Suppose we need a formation energy of -0.4047 eV/atom, within 0.0200 eV/atom, and have 11 crystals that contain sulfur to choose from. Using r2SCAN in VASP, we calculate the formation energy of one candidate after another. This table lists the known mean atomic mass of each candidate.

```
candidate    structure  mean atomic mass (u)
Al2CS            I-42d                    25
HgPb5Te3S3        P3m1                   143
Cs2PtSn2S4        Fmmm                    92
AlGaCdTe2S2         C2                    75
KS           NiAs type                    36
Cd5SeS4             Cm                    77
Cd3Se2S          P-3m1                    88
Cd3Hg3SeS5        P3m1                    98
CdHgTeS           Pmm2                   118
CoPd3Te2S2        P3m1                    87
Be2SeS           P-4m2                    32
```

Earlier results for crystals that contain sulfur show that those with a higher mean atomic mass mostly have a higher formation energy. We use this to guide the choice.

The calculation for Cd5SeS4, the first candidate, gives -0.7844 eV/atom. Too low. We pick a crystal with a higher mean atomic mass, HgPb5Te3S3 (143 u), and get -0.3297 eV/atom. A straight line through the last two results puts the target at a mean atomic mass of about 132 u. Of the crystals left, CdHgTeS (118 u) comes nearest, and it gives -0.3972 eV/atom. This crystal meets the target within the tolerance, and the search ends after three runs.